Goal of this search: a mean nearest-neighbour distance of 2.4375 Å for Si3Sn (Fmm2), with a tolerance of 0.0010 Å. The setting varied is biaxial strain in the (010) plane. Calculations use PBE in VASP. Only a limited set of settings is available. It consists of -1.5, -0.75, 0, +0.75 and +1.5 %.

Run one is at +0.75 %. It yields 2.4399 Å. Our value is too high. Because stretching a crystal usually moves its atoms apart, the search moves toward -0.75 %. That run gives 2.4276 Å.

The target lies between the results at -0.75 % and +0.75 %. So 0 %, between the two, comes next. It gives 2.4338 Å. Between 0 % and +0.75 % lies the target, 2.4375 Å. These two settings are neighbours. Yet neither result is within the tolerance. The nearer one is +0.75 %, giving 2.4399 Å. Drawing a straight line between them, the target is reached at about +0.45 %.